# Tuning the static permittivity of CsNaF2 (R-3m) by biaxial strain in the (0001) plane

Goal: find the biaxial strain in the (0001) plane that brings the static permittivity of CsNaF2 (R-3m) to 11.6 within 0.1, using PBE calculations in Quantum ESPRESSO 7.5. Only the following settings can be run: 0, +0.5, +1 and +1.5 %.

The first run, at +0.5 %, gives 12.2.

The result lies above the target. To see which way the value moves, I made a second run at +1.5 %. It comes out at 13.8.

The straight line through the last two results meets the target at about +0.13 %. At 0 %, the closest setting, the result is 11.6.

That is within tolerance, so I stopped there.